What we set out to find was the biaxial strain in the (001) plane that brought the volume per atom of SiS2 (Ibam) to 24.468 Å³ within 0.060 Å³, using SevenNet-0+D3(BJ) calculations in SevenNet. Only the settings 0, +0.8, +1.6 and +2.4 % are admissible for the calculations.

At 0 %, the starting point, the calculation gave 23.686 Å³.

Since stretching a crystal usually gives it more volume, and our value was too low, we went to +0.8 % next. It came out at 24.060 Å³.

A straight line through the last two runs reached the target at about +1.67 %. The nearest setting available was +1.6 %, and it gave 24.436 Å³.

That fell inside the tolerance, and we were done after three runs.